# The lattice parameter c of AlGa3In2As6 (Cm) as a function of share of As replaced by Sb: search for the target value

Sought is the share of As replaced by Sb at which AlGa3In2As6 (Cm) has a lattice parameter c of 7.28 Å, within 0.03 Å. Calculations with PBEsol in VASP 6.6.1 are used. The settings available for runs are limited to 0, 33.3, 50, 83.3 and 100 %.

The first run, at 83.3 %, gives 7.19 Å.

Too low. A second run at 50 % is needed to establish the direction and gives 7.01 Å.

From a straight line through the last two results, the target is expected at about 100 %. The run at 100 %, the nearest possible, gives 7.27 Å.

This is within the tolerance, and the search ends.

The table below gives every run described above, in the sequence in which the runs were carried out.

```
share replaced (%)  c (Å)
83.3                 7.19
50                   7.01
100                  7.27
```